The task: among 11 crystals of space group P2_1/m that contain oxygen, find one with an electronic permittivity of 4.679, within 0.090. Each candidate takes a PBEsol calculation in VASP, run one after another.

Here is the band gap of each candidate, as found in earlier calculations.

```
candidate,band gap (eV)
NaClO3,5.082
TiSnO3,1.977
MgGeO2,2.087
PbSO3,3.267
LaAlO3,4.339
K2HBrO,3.591
KBrO3,4.233
KIO3,2.998
LuYO3,4.254
KClO3,5.429
SrSO3,4.333
```

Earlier results for crystals of space group P2_1/m that contain oxygen show that those with a larger band gap mostly have a lower electronic permittivity. We use this to guide the choice. First comes SrSO3: 3.211. The result is below the target, so we move to a smaller band gap. The crystal KIO3, at 2.998 eV, gives 3.215. Since the value is too low, the next candidate has a smaller band gap: TiSnO3 with 1.977 eV, giving 6.171. The last two results give a linear estimate of about 2.492 eV for the band gap. Of the remaining crystals, MgGeO2, at 2.087 eV, is nearest, and it gives 4.681. This crystal meets the target within the tolerance, and the search ends after four runs.